The goal here is to find the strain along [001] under uniaxial stress at which Ba2HfTiO6 (P4/mmm) has a uniaxial stress of -2.5 GPa, within 0.4 GPa. We answer this with PBEsol, using VASP. Calculations are available at -1.5, -0.75, +0.75 and +1.5 % and at no other settings.

As a starting point, we take +0.75 %. The result is 2.1 GPa.
To correct a value that is too high, we use the fact that more stretching needs more tensile stress. This leads to -1.5 %, and the run gives -4.7 GPa.
The last two runs define a straight line, which crosses the target at about -0.77 %. At -0.75 %, the nearest available setting, the result is -2.3 GPa.
This is within the tolerance, so the search ends after three runs.